# Searching crystals of space group R3m for a target effective electron mass

Which of 13 crystals of space group R3m has an effective electron mass of 0.888 mₑ, within 0.030 mₑ? The effective electron mass is calculated for one candidate at a time. The calculations use r2SCAN+rVV10 in VASP. A separate method was used for the structures. They were relaxed with PBE+D3(BJ) first.

Earlier calculations give the band gap of each candidate. The table lists them.

| candidate | band gap (eV) |
|---|---|
| InSbTeSe2 | 0.431 |
| InBi2SbS6 | 0.837 |
| GaInS2 | 1.350 |
| TaVW2O11 | 1.556 |
| YSb3Te6 | 0.345 |
| Hf2BrN2Cl | 2.289 |
| ScBiTeSe2 | 0.860 |
| ZnSiN2 | 1.050 |
| GeSnP2 | 0.452 |
| Bi2Sb2Te2Se3S | 0.663 |
| Cd2PI | 0.410 |
| InBi2SbSe6 | 0.456 |
| WMoS4 | 0.908 |

Among crystals of space group R3m, a larger band gap mostly goes with a larger effective electron mass. Earlier results show this. We use it to pick the next candidate. First comes InBi2SbSe6. Its result is 0.169 mₑ. The value falls short. So the search moves to a larger band gap. Next is TaVW2O11, with 1.556 eV. It yields 0.889 mₑ. This crystal meets the target of 0.888 mₑ. The search is complete.